Calculations with LDA, run in SIESTA, are made one candidate at a time to find which of 16 crystals of space group I-4 reaches an effective electron mass of 1.18 mₑ, within 0.04 mₑ.

Earlier calculations give the minimum direct gap for every candidate, as shown in the table.

| candidate | minimum direct gap (eV) |
|---|---|
| ZnIn2Te4 | 0.827 |
| Al2CdTe4 | 1.763 |
| LiAl2AgTe4 | 1.960 |
| BaCdW2O8 | 2.701 |
| LiGeBS4 | 2.661 |
| ZrHfGe2O8 | 4.013 |
| In2CdTe4 | 0.698 |
| Al2HgTe4 | 1.430 |
| Zn2SiSnP4 | 1.429 |
| Zr2SiGeO8 | 4.141 |
| Cd5Te4Se | 0.634 |
| BaW2PbO8 | 3.715 |
| Zn4SiGeO8 | 2.593 |
| HfZn4SiO8 | 2.750 |
| LiAl2AgSe4 | 2.191 |
| Hf2SiGeO8 | 4.553 |

Within crystals of space group I-4, those with a larger minimum direct gap have mostly shown a larger effective electron mass in earlier results, and this guides the search.

The first candidate is Zn2SiSnP4, and its effective electron mass comes out as 0.36 mₑ. The result lies below the target. The next candidate therefore has a larger minimum direct gap: BaW2PbO8, at 3.715 eV, which gives 1.15 mₑ. That matches the target of 1.18 mₑ, so this is the crystal that was sought.